The aim is to find the strain along [110] under uniaxial stress at which the transverse strain of CdSe (zinc blende) equals -0.487 % to within 0.100 %. Calculations were performed with PBEsol in the unnamed plane-wave code. Calculations are available only at -3, -1.5, +1.5 and +3 %.

A first run was made at -1.5 %. It gives 0.532 %. Because a crystal that is stretched in one direction usually shrinks across it and the present value is too high, setting +1.5 % was taken next. It gave -0.545 %. With this result inside the tolerance, the search is complete. It required two runs. The setting that would give exactly -0.487 %, interpolated between the runs, is about +1.34 %.